The task: find one of 14 films that contain arsenic whose ionisation energy is 4.3 eV, within 0.1 eV. We calculate candidates one by one with PBEsol in the unnamed code.

Here is the mean nearest-neighbour distance of each candidate, as known from earlier calculations.

```
candidate           crystal structure                   film  mean nearest-neighbour distance (Å)
Ga5AsP4(010)                       Cm                  7.8 Å                                 2.34
SrMg2As2(11-20)                 P-3m1                 17.6 Å                                 2.74
Si3As3N(0001)                  P6_3/m                  9.6 Å                                 2.05
Ga4Sb2AsP(11-20)                    –  8 Å, P at the surface                                 2.45
Ga3AsN2(110)                   Cmc2_1                 10.3 Å                                 2.01
Al2Ga3Sb4As(100)                 Imm2                  8.6 Å                                 2.59
Al2In3As2P3(11-20)                R3m                  4.1 Å                                 2.41
KHgAs(11-20)                 P6_3/mmc                  6.8 Å                                 2.79
LiMgAs(100)                    P4/nmm                  7.9 Å                                 2.52
AlGaAsN(11-20)                   P3m1                  5.3 Å                                 2.01
Ga3As2P(11-20)                   P3m1                  9.9 Å                                 2.39
In3AsP2(11-20)                   P3m1                  4.2 Å                                 2.51
GaAs(11-20)                  wurtzite                  8.0 Å                                 2.42
AlGaAsP(010)                       Cm                 17.7 Å                                 2.37
```

Among films that contain arsenic, a larger mean nearest-neighbour distance mostly goes with a lower ionisation energy, as earlier results show. This guides our next pick. First we calculate Si3As3N(0001). We get 5.3 eV. We need a lower value, so we move to a larger mean nearest-neighbour distance. Ga4Sb2AsP(11-20) has 2.45 Å and gives 4.8 eV. This is too high. So we pick a crystal with a larger mean nearest-neighbour distance: Al2Ga3Sb4As(100), with 2.59 Å. It gives 4.7 eV. The result lies above the target. The next candidate needs a larger mean nearest-neighbour distance. We take SrMg2As2(11-20) (2.74 Å) and get 4.3 eV. So this crystal is the one we want. The search ends.